Here we search for the biaxial strain in the (0001) plane that brings the strain normal to the plane of ZnCd5S6 (P3m1) to 0.6 % within 0.1 %, using Stillinger-Weber in LAMMPS 22 Jul 2025. Keep in mind that runs are possible only at -1, -0.5, +0.5 and +1 %.

We start at +1 % and obtain -0.6 %.

The value so far is too low. Since a crystal that is stretched in a plane usually gets thinner across it, the next run uses +0.5 %, which gives -0.3 %.

Fitting a straight line through the last two results gives about -1.00 %. The next run is at -1 %, as close as we can get, and it gives 0.6 %.

Since this lies within the tolerance, we stop here.

All the runs above appear in the table below, in the order in which they were performed.

```
strain (%)  normal strain (%)
1                        -0.6
0.5                      -0.3
-1                        0.6
```